Which of 8 crystals with the rock-salt structure has an effective hole mass of 0.483 mₑ, within 0.030 mₑ? To find out, we run PBE+D3(BJ) calculations in Quantum ESPRESSO 7.5, one candidate per run. Here is the minimum direct gap for every candidate, taken from earlier calculations:

```json
[
  {"candidate": "CsI", "minimum direct gap (eV)": 3.99},
  {"candidate": "MgO", "minimum direct gap (eV)": 4.78},
  {"candidate": "RbBr", "minimum direct gap (eV)": 4.36},
  {"candidate": "MgS", "minimum direct gap (eV)": 3.95},
  {"candidate": "BaSe", "minimum direct gap (eV)": 2.14},
  {"candidate": "KI", "minimum direct gap (eV)": 4.03},
  {"candidate": "RbI", "minimum direct gap (eV)": 3.92},
  {"candidate": "NaI", "minimum direct gap (eV)": 3.78}
]
```

We can lean on earlier results here. For crystals with the rock-salt structure, a larger minimum direct gap mostly comes with a larger effective hole mass. Our first calculation is for RbBr, which comes to 1.387 mₑ. The result exceeds the target, and the search turns to a smaller minimum direct gap. The choice is BaSe, at 2.14 eV, which yields 0.464 mₑ. So the search is over, since this crystal is the one being looked for.